Calculations with PBEsol in Quantum ESPRESSO were used to find the thickness of a film with (11-20) faces that brings the density of states near the Fermi level of NbWMo (P3m1) to 1.15 states/eV per atom within 0.02 states/eV per atom. Calculations are available only at 4.5, 6.7, 9 and 11.2 Å.

A first run was made at 6.7 Å. It gives 0.98 states/eV per atom. Since the result falls short of the target and one run does not indicate the direction, a second calculation was made at 9 Å. It yields 0.72 states/eV per atom. The last step went in the wrong direction, so the next run was made on the other side, at 4.5 Å. It gives 1.14 states/eV per atom. This is within the tolerance, and the search ends after three runs.